This search asks at which thickness of a film with (110) faces the surface energy of AlAs (zinc blende) reaches 0.570 J/m², within 0.007 J/m². PBE calculations in VASP answer it. The data set contains runs at 4.1, 8.1, 12.2 and 16.2 Å only.

At 16.2 Å, the first calculation yields 0.713 J/m².

A value that is too high at the outermost setting leaves only one direction open. The search therefore tries 8.1 Å next and obtains 0.701 J/m².

The value moves toward the target without reaching it. We continue to 4.1 Å and obtain 0.569 J/m².

This lies within the tolerance, so the search stops.